Goal: a uniaxial stress of −2.007 GPa for Be3CdHgSe5 (Imm2), within 0.200 GPa, by varying the strain along [100] under uniaxial stress. All runs use MACE-MPA-0+D3(BJ) in MACE 0.3.16. Runs are possible only at -2.4, -1.2, +1.2 and +2.4 %.

The search starts at −1.2 % with a result of −0.997 GPa. The value is too high, and more stretching needs more tensile stress. The next setting is therefore −2.4 %, with a result of −2.119 GPa. That is close enough to −2.007 GPa, and no further runs are made.